I wanted to find the share of P replaced by As at which MoP (WC type) has a volume per atom of 14.7 Å³, give or take 0.1 Å³, and used PBEsol in VASP 6.6.1 to get there. The only settings I can do runs at are 0, 33.3, 66.7 and 100 %.

First I tried 100 %. That gives 15.8 Å³. With the first run placed at one end of the range of settings and its result too high, all remaining candidates lie on a single side. Among them, 66.7 % comes next, and it gives 15.3 Å³.

The straight line through the last two results hits the target around 27 %. The closest setting is 33.3 %, and that gives 14.7 Å³. That is within the tolerance, so I stopped there.